The target is a band gap of 2.37 eV within 0.09 eV. Candidates are 10 crystals of four elements, calculated successively with r2SCAN in the unnamed plane-wave code.

Earlier calculations give the formation energy of each candidate:

| candidate | structure | formation energy (eV/atom) |
|---|---|---|
| Al3Ga2InSb6 | P3m1 | −0.23 |
| Mg5Hg2Te6Se | Imm2 | −0.85 |
| Li4TiCO6 | C2 | −2.34 |
| Ga3SbAsP | P3m1 | −0.34 |
| YBiSeO2 | Cmcm | −2.21 |
| TaWMo2N4 | Pmm2 | −0.59 |
| CaHgSO | P6_3mc | −1.58 |
| ZrHfGe2O6 | Pmm2 | −2.40 |
| CoNi3Cu8Ag4 | P3m1 | 0.19 |
| AlInBiAs | Pm | −0.21 |

Earlier results for crystals of four elements show that a higher formation energy mostly goes with a smaller band gap, which guides the choice. The first candidate, CaHgSO, gives 1.16 eV. Too low. A lower formation energy is needed, so Li4TiCO6 (formation energy −2.34 eV/atom) is calculated, giving 4.67 eV. The value is too high. YBiSeO2, with a higher formation energy (−2.21 eV/atom), gives 1.91 eV. No untried candidate has a formation energy between −2.34 eV/atom and −2.21 eV/atom, the interval implied by the results so far and by the rule guiding the search. The search therefore ends without a match. The closest result is 1.91 eV, for YBiSeO2.